Target: a volume per atom of 20.6 Å³ for Si4Ge5Pb2C (P3m1), within 0.1 Å³. Setting varied: pressure. Method: rVV10 in the unnamed plane-wave code. For this question, the choice is limited to 0, 1.5, 3, 4.5 and 6 GPa, since those are the only settings at which runs are possible.

Run 1 is at 0 GPa and yields 22.8 Å³. At this point the result is too high. It is known that pressure lowers the volume per atom. Following that, the next run uses 1.5 GPa, and the value there is 22.1 Å³. Drawing a straight line through the last two results, the target falls at about 4.7 GPa. The nearest setting we can use is 4.5 GPa. It gives 21.0 Å³. Fitting a straight line to the last two runs gives about 5.6 GPa. The nearest available setting, 6 GPa, yields 20.6 Å³. That meets the target within the tolerance, which ends the search after four runs.

All of the runs discussed so far are summarised below, in the order in which they were performed.

```
pressure (GPa)  volume per atom (Å³)
0                               22.8
1.5                             22.1
4.5                             21.0
6                               20.6
```